The question is at what biaxial strain in the (0001) plane the volume per atom of Zr2AlN (P6_3/mmc) equals 16.944 Å³, give or take 0.040 Å³. Each run is a PBE calculation in VASP 6.6.1. The available settings are -2, -1, 0, +1 and +2 %, and no others.

The search begins at 0 %, with a result of 16.516 Å³. We are too low at the moment. Since stretching a crystal usually gives it more volume, +1 % is the sensible next step. It comes out at 16.729 Å³.

A linear estimate from the last two points puts the target near +2.0 %. We run the closest available setting, +2 %, and get 16.949 Å³. That is within the tolerance, so the search stops here.

For reference, the full set of runs in the order they were done:

| strain (%) | volume per atom (Å³) |
|---|---|
| 0 | 16.516 |
| 1 | 16.729 |
| 2 | 16.949 |